The goal is the pressure that brings the volume per atom of SrHfAl2O6 (R32) to 9.98 Å³, within 0.01 Å³. We calculate with PBEsol in the unnamed code. Runs exist only at the following settings: 0, 1.5, 3 and 4.5 GPa.

A first run at 0 GPa returns 10.14 Å³.

So far the result is too high. Because pressure lowers the volume per atom, the next run uses 3 GPa and obtains 9.98 Å³. With this result inside the tolerance, the search is complete.